### A target mean nearest-neighbour distance among crystals that contain tantalum

The target is a mean nearest-neighbour distance of 2.7544 Å, within 0.0300 Å, and the candidates are 8 crystals that contain tantalum. Calculations with MACE-MPA-0 in MACE are run for one of them at a time.

The mean atomic mass is already known for each candidate, as listed below.

| candidate | structure | mean atomic mass (u) |
|---|---|---|
| ZrTaNbRu3 | P4mm | 111.4 |
| Ta3SiC4 | P-43m | 77.4 |
| TaPt3 | Cu3Au type | 191.5 |
| TaNbN2 | Pmma | 75.5 |
| Ti3TaSi4 | Pmmm | 54.6 |
| HfTiTaVSi8 | Cm | 56.9 |
| TaAlO4 | I4_1/amd | 45.3 |
| Ta2NbC3 | Pmc2_1 | 81.8 |

Among crystals that contain tantalum, a higher mean atomic mass has mostly gone with a larger mean nearest-neighbour distance in earlier results. We use this to decide which candidate to try.

1. Our first choice is Ti3TaSi4. The result is 2.5904 Å.
2. That is too low, so we turn to a crystal with a higher mean atomic mass: TaNbN2, whose mean atomic mass is 75.5 u. It gives 2.2168 Å.
3. The result for TaNbN2 moved away from the target, against the rule of thumb, so the mean atomic mass is not all that counts. We continue with the search. We are below the target, so we move to a higher mean atomic mass and take TaPt3 (191.5 u). The result is 2.8203 Å.
4. Since the value is too high, we pick a candidate with a lower mean atomic mass. That is ZrTaNbRu3, at 111.4 u, which yields 2.7355 Å.

This is the crystal we were looking for, and the search ends here.